The aim of this search is to find the biaxial strain in the (0001) plane at which the in-plane stress of InGaZnO4 (R3m) reaches 1.8 GPa, within 0.4 GPa. Each run is a PET-OMAD-S calculation in UPET. Calculations are possible at -1.5, -0.75, +0.75 and +1.5 %. Settings in between these values are not covered.

The search starts at +1.5 %, where the result is 3.7 GPa. The current result is too high. Since more stretching needs more tensile stress, the next setting is chosen on the side that corrects this, which is +0.75 %. It gives 1.9 GPa. The search is complete after two runs, because this value is within the tolerance.